Exercise: find the pressure for which the mean nearest-neighbour distance of NiAu3 (Cu3Au type) equals 2.828 Å to within 0.002 Å. We use PBE, as implemented in VASP. The calculations are limited to the settings 0, 2, 4, 6 and 8 GPa.

At 0 GPa, the calculation gives 2.841 Å.

The value so far is too high. We know that pressure usually brings the atoms closer together. This tells us which side to search. The next setting is 2 GPa, and it gives 2.829 Å.

The result agrees with the target 2.828 Å within the tolerance. We stop after two runs.